### Candidates among crystals of four elements for a specified elastic constant C33

Question: which of 10 crystals of four elements reaches an elastic constant C33 of 85.88 GPa, within 8.00 GPa? I compute candidates one by one using PET-OMat-S in UPET 0.3.1.

The table below lists the mean nearest-neighbour distance of every candidate, taken from earlier calculations.

| candidate | structure | mean nearest-neighbour distance (Å) |
|---|---|---|
| Mn2GaInNi4 | R-3m | 2.4818 |
| AlGa2In3Sb6 | P3m1 | 2.7540 |
| KCrCuN2 | P-4m2 | 2.1528 |
| CoNi2IrSi8 | P4mm | 2.3452 |
| ZnAlSbSe | R3m | 2.5381 |
| MnCuGe2O6 | R3 | 1.9337 |
| CrFeRh4Ge2 | R-3m | 2.5901 |
| Cd2Fe3Ni3C2 | P4mm | 2.0809 |
| Sm2AgAuSb4 | P-4m2 | 3.0303 |
| La2AlNiO6 | R-3 | 2.0260 |

I rely on a trend from earlier results for crystals of four elements: those whose mean nearest-neighbour distance is larger mostly have an elastic constant C33 that is lower.

My first run is for KCrCuN2. The elastic constant C33 is 112.73 GPa. Above the target, so the next candidate should have a larger mean nearest-neighbour distance. CoNi2IrSi8, at 2.3452 Å, gives 206.19 GPa. CoNi2IrSi8 moved the result further from the target, so the mean nearest-neighbour distance alone is not a reliable guide. Since the result is too high, Sm2AgAuSb4 is chosen next for its larger mean nearest-neighbour distance of 3.0303 Å. The result is 77.32 GPa. That is too low, so I turn to a crystal with a smaller mean nearest-neighbour distance: CrFeRh4Ge2, at 2.5901 Å. It gives 255.00 GPa. The result is above the target. Next is AlGa2In3Sb6, whose mean nearest-neighbour distance is larger at 2.7540 Å. It gives 82.65 GPa. This crystal meets the target, which ends the search after five runs.